Sought: the biaxial strain in the (100) plane at which Fe3Co2 (Fmmm) has an in-plane stress of 4.6 GPa, within 0.4 GPa. Calculated with PBEsol in VASP. No settings other than -2, -1, +1 and +2 % are available for runs.

The search starts at +1 %, with a result of 2.2 GPa.

The value so far is too low. Since more stretching needs more tensile stress, the next run uses +2 %, which gives 4.4 GPa.

This meets the target within the tolerance. The search ends after two runs.